Here the task is to tune the biaxial strain in the (010) plane until the minimum direct gap of Na6LiAgS4 (C2/m) is 3.46 eV, within 0.01 eV. The runs are done with HSE06@PBE in GPAW 26.7.0. The crystal structures had been relaxed with PBEsol before these calculations. Keep in mind that runs exist for -2, -1, 0, +1 and +2 % only.

We start at 0 % and get 3.60 eV. That is too high. One run does not show which way to go, so the second run is at +2 %. It gives 3.46 eV. We are within the tolerance now, so the search stops here after two runs.